## Biaxial strain in the (100) plane required for a given strain normal to the plane in NiCu3 (Cmmm)

The search determines the biaxial strain in the (100) plane at which the strain normal to the plane of NiCu3 (Cmmm) reaches 1.2 % to within 0.2 %, using PBEsol calculations in GPAW 26.7.0. Values exist only at -2.4, -1.2, +1.2 and +2.4 %, with no intermediate settings.

Initially, at +1.2 %, the value is -1.0 %. The value so far is too low. Since a crystal that is stretched in a plane usually gets thinner across it, the next run uses -2.4 %, which gives 2.5 %. By a straight line through the two latest runs, the target lies at about -1.1 %, so -1.2 % is next, giving 1.2 %. This is within the tolerance of the target, and the search ends.